# Screening films that contain cobalt for surface energy

Among 11 films that contain cobalt, which has a surface energy of 0.94 J/m², within 0.08 J/m²? We calculate the surface energy for one candidate after another with PBEsol in GPAW. Earlier calculations give the following values of mean nearest-neighbour distance for the candidates.

```
candidate      crystal structure    film  mean nearest-neighbour distance (Å)
Al3Co(111)            Cu3Au type  10.9 Å                               2.5628
CoAg(11-20)                 R-3m   6.7 Å                               2.4766
CoRh(11-20)                 R-3m   5.2 Å                               2.4541
GaCoAgSb(100)             Pmn2_1   6.3 Å                               2.4541
FeCoB(010)                  Ima2   7.5 Å                               2.0243
GaFe2Co3(110)             P4/mmm   8.0 Å                               2.3834
Al4Co3Ru(110)             P4/mmm   4.1 Å                               2.4484
CoCuTe4(001)              P2_1/c  12.7 Å                               2.5219
NbFeCoSi(110)              F-43m   6.2 Å                               2.4261
MnCoSi(010)                 Pnma   5.4 Å                               2.3015
MnCdCoSi(110)               P4mm   5.8 Å                               2.4210
```

The choice is guided by a trend seen in earlier results for films that contain cobalt: a larger mean nearest-neighbour distance mostly comes with a lower surface energy.

We begin with CoAg(11-20) and obtain 1.43 J/m². This result is too high. A crystal with a larger mean nearest-neighbour distance is tried next. That is Al3Co(111), with a mean nearest-neighbour distance of 2.5628 Å. It gives 0.98 J/m². The search therefore ends with this crystal.